Setting the ionisation energy of GaInSb2 (R3m) by thickness of a film with (11-20) faces

The ionisation energy of GaInSb2 (R3m) depends on the thickness of a film with (11-20) faces. Target: 4.62 eV, tolerance 0.02 eV. Each run is a PBE calculation in GPAW 26.7.0. The calculations cover 4.5, 6.8, 9.1 and 11.4 Å. No other settings are available.

Run 1 at 4.5 Å gives 4.85 eV.

Too high on the first run, which used an end setting. The remaining settings all lie on one side. Next: 6.8 Å. Result: 4.63 eV. That meets the target of 4.62 eV within the tolerance. No further runs are needed.